Using SevenNet-0 in SevenNet 0.13.0, we look for the biaxial strain in the (001) plane at which Ni3PtSi3Ge (Pm) has a density of 8.222 g/cm³, give or take 0.005 g/cm³. The workflow can run calculations only at -0.8, 0, +0.8 and +1.6 %.

Our first setting is 0 %. The result is 8.183 g/cm³. So far the result is too low, and stretching a crystal usually lowers its density. The search therefore moves to -0.8 %, on the side that corrects this, and obtains 8.220 g/cm³. This meets the target within the tolerance, and the search is complete after two runs.